The aim was to identify which of 11 crystals of three elements had a minimum optical phonon frequency of 160.85 cm⁻¹ within 5.00 cm⁻¹. Candidates were calculated one after the other with PBEsol in VASP. For each candidate, the volume per atom had been obtained in earlier calculations. These values are shown below.

| candidate | volume per atom (Å³) |
|---|---|
| Ca2BiI (P3m1) | 38.95 |
| NaAgO2 (C2/m) | 12.99 |
| HfWSi (Pnma) | 16.20 |
| SrCdHg2 (Heusler) | 25.07 |
| Hg4TeS3 (P-4m2) | 27.63 |
| AlAuO2 (P6_3/mmc) | 11.07 |
| K2CdH4 (I4/mmm) | 15.97 |
| ScRh3C (Pm-3m) | 13.25 |
| MgTiO3 (R-3) | 10.20 |
| SrAs2O6 (P-31m) | 12.57 |
| Mg2ZnO3 (Immm) | 9.47 |

Earlier results for crystals of three elements showed that those with a larger volume per atom mostly had a lower minimum optical phonon frequency. This trend guided the choice of candidates.

For AlAuO2, calculated first, the minimum optical phonon frequency came out as 58.40 cm⁻¹.

The value lay below the target, and the search moved to a smaller volume per atom. The candidate Mg2ZnO3, with a volume per atom of 9.47 Å³, gave 159.45 cm⁻¹.

The search among crystals ended here, as this candidate matched the target within the tolerance.